A target formation energy among crystals that contain magnesium

One at a time, 12 crystals that contain magnesium are calculated with PBE in Quantum ESPRESSO 7.5 until one shows a formation energy of −0.39 eV/atom, within 0.08 eV/atom.

The mean nearest-neighbour distance of each candidate is known from earlier calculations and is listed below.

| candidate | structure | mean nearest-neighbour distance (Å) |
|---|---|---|
| MgCdTe2 | I-42d | 2.8299 |
| Mg3Cd2TeS4 | R3m | 2.5311 |
| MgAu3 | Cu3Au type | 2.9292 |
| MgCdC2O6 | R-3 | 1.4829 |
| Mg2ZnCdO4 | P4mm | 2.1073 |
| MgZnO2 | C2/c | 2.1335 |
| Mg2TiSiO6 | Cm | 1.8458 |
| MgCd3Se2S2 | P3m1 | 2.5827 |
| MgSiSb2 | Pna2_1 | 2.6540 |
| MgSnO3 | I4/mcm | 2.0961 |
| SrMgZnN2 | P2/c | 2.2561 |
| MgCo3C | Pm-3m | 2.0389 |

Among crystals that contain magnesium, a larger mean nearest-neighbour distance has mostly gone with a higher formation energy in earlier results, and this guides the search.

To begin with, Mg3Cd2TeS4 is calculated and yields −1.02 eV/atom. With the result below the target, MgCdTe2 is chosen for its larger mean nearest-neighbour distance of 2.8299 Å. It gives −0.66 eV/atom. The value falls short, so the choice falls on a larger mean nearest-neighbour distance: MgAu3 (2.9292 Å) yields −0.40 eV/atom. The crystal thus meets the target within the tolerance, and the search ended.